## A crystal with a target band gap among crystals that contain selenium

Among 13 crystals that contain selenium, the aim is one with a band gap of 2.13 eV, within 0.10 eV. Candidates are calculated one after another with PBEsol in VASP. For each candidate, the formation energy is known from previous calculations:

| candidate | formation energy (eV/atom) |
|---|---|
| Mg4Te3Se (P-4m2) | −0.908 |
| PdPt3Te7Se (P1) | −0.298 |
| Pb2TeSe (P-4m2) | −0.184 |
| Hg2SeS (Pmmn) | −0.076 |
| MgCd4Te3Se2 (Imm2) | −0.527 |
| Zn4Se3S (Cm) | −0.691 |
| Y3BiSe2O4 (Amm2) | −2.634 |
| Mg2SeS (I-42d) | −1.310 |
| LiGaSe2 (Pna2_1) | −0.883 |
| MgSnSe3 (R-3) | −0.655 |
| CsInSe3 (P2_1/c) | −0.704 |
| SnSe2O6 (P2_1/c) | −1.134 |
| Ga2Sb2Te4SeS (Imm2) | −0.103 |

The choice of candidates rests on earlier results for crystals that contain selenium: those with a higher formation energy mostly have a smaller band gap. For Hg2SeS, the first candidate, the result is 0.00 eV. That is too low, so the next candidate has a lower formation energy: SnSe2O6, at −1.134 eV/atom. It gives 3.23 eV. A straight line through the last two results puts the target at a formation energy of about −0.774 eV/atom. Of those left, CsInSe3 comes nearest (−0.704 eV/atom), and it gives 1.32 eV. A linear estimate through the last two results puts the formation energy at about −0.886 eV/atom. The nearest remaining crystal, LiGaSe2 at −0.883 eV/atom, gives 2.15 eV. This is the crystal I was looking for, so the search ends here.